Which of 10 crystals of three elements has a Debye temperature of 616.17 K, within 20.00 K? The Debye temperature is calculated with SevenNet-l3i5+D3(BJ) in SevenNet, one candidate at a time. The candidates and their mean atomic masses, known in advance:

| candidate | structure | mean atomic mass (u) |
|---|---|---|
| ZrHf3O8 | P1 | 63 |
| CsRbCl2 | P4/mmm | 72 |
| ZrGeO4 | Cmmm | 38 |
| Mg4ZnO5 | R-3m | 24 |
| LiGaSe2 | I-42d | 59 |
| HfSi5N8 | R-3m | 31 |
| CaMg4O5 | Immm | 22 |
| Na2SnO2 | P2_12_12_1 | 39 |
| ScPdAs | half-Heusler | 75 |
| LiTaO3 | R3c | 47 |

Earlier results for crystals of three elements show that those with a higher mean atomic mass mostly have a lower Debye temperature. This trend guides the choice of candidates, and it applies only to crystals of three elements.

The search begins with CsRbCl2, whose Debye temperature comes out at 175.21 K.

Below target, so a lower mean atomic mass is needed. Na2SnO2, at 39 u, gives 311.40 K.

This is too low, so a crystal with a lower mean atomic mass is next: CaMg4O5, with 22 u. It gives 805.13 K.

A linear estimate through the last two points gives a mean atomic mass of about 29 u, so HfSi5N8, at 31 u, is next. It yields 896.49 K.

Contrary to the rule of thumb, HfSi5N8 moves the result away from the target, which shows that the mean atomic mass is not the only factor. The search continues. The next candidate, ZrGeO4, has a higher mean atomic mass of 38 u and gives 629.12 K.

This crystal is the one that was looked for. No further candidates are checked.